For Ga2SbAs (Pmm2) I look for the biaxial strain in the (001) plane that brings the in-plane stress to -0.839 GPa, give or take 0.200 GPa, using PBE in GPAW 26.7.0. I can only run the calculations at -2, -1, +1 and +2 %.

I start at +2 %, which gives 1.653 GPa. More stretching needs more tensile stress. With the current value too high, that points me to -1 %, and the run there gives -0.910 GPa. Close enough to -0.839 GPa. I stop the search after two runs.